Among 14 films with (110) faces, the task is to identify a crystal whose ionisation energy equals 6.262 eV within 0.100 eV. Each candidate in turn is calculated with LDA in GPAW 26.7.0. Structural relaxation had been carried out with PBE before the properties were calculated.

For each candidate, the band gap is already known from earlier calculations. These values are listed below.

```
candidate	crystal structure	film	band gap (eV)
CdTe(110)	zinc blende	7.0 Å	1.31
ZnS(110)	zinc blende	5.8 Å	2.25
InAs(110)	zinc blende	10.9 Å	0.45
YSc2AlN4(110)	–	10 Å, Al at the surface	0.33
Sn(110)	diamond	9.4 Å, H-capped	0.21
Ga5Sb2As3(110)	–	10 Å, Sb at the surface	0.28
SiO2(110)	rutile	15.0 Å	3.79
Na2Te(110)	antifluorite	12.9 Å	1.81
Hg3TeSe2(110)	–	7 Å, Se at the surface	0.48
Pb5Se3S2(110)	C2/m	16.4 Å	0.86
GaCuS2(110)	I-42d	7.6 Å	1.18
SrCa2Br2F4(110)	–	10 Å, Br at the surface	3.89
SnPbO2(110)	Imma	7.9 Å	1.36
SiGe(110)	zinc blende	9.9 Å, H-capped	1.12
```

Among films with (110) faces, earlier results show that those with a larger band gap mostly also have a higher ionisation energy. This trend guided the choice of candidates.

1. Starting with InAs(110), the calculated ionisation energy is 5.063 eV.
2. With the result too low, Na2Te(110) is chosen next for its larger band gap of 1.81 eV. It gives 4.824 eV.
3. The result for Na2Te(110) moved away from the target, contrary to the rule of thumb, which shows that the band gap is not the only factor. The search nevertheless continues. Since the result lies below the target, the next candidate should have a larger band gap. This is SrCa2Br2F4(110), with 3.89 eV, and its calculation gives 7.752 eV.
4. The value exceeds the target, and the search therefore moves to a smaller band gap. For ZnS(110), with a band gap of 2.25 eV, the result is 6.271 eV.

The result agrees with the target of 6.262 eV within the tolerance, and the search among the crystals ends here.